### Reaching a target density in CoNiSiGe (P2_1) by adjusting the biaxial strain in the (001) plane

Which biaxial strain in the (001) plane gives CoNiSiGe (P2_1) a density of 7.665 g/cm³, within 0.010 g/cm³? Calculations with PET-OMat-S, carried out in UPET 0.3.1, settle this. No settings other than -2, -1, 0, +1 and +2 % can be run.

The initial run is made at 0 % and gives 7.601 g/cm³. So far the value is too low. The relevant fact is that stretching a crystal usually lowers its density. Accordingly, -1 % is tried next. Its result is 7.667 g/cm³. The target of 7.665 g/cm³ is thus met within the tolerance. The search ends after two runs. Between the runs, the value would equal 7.665 g/cm³ at roughly -0.97 %.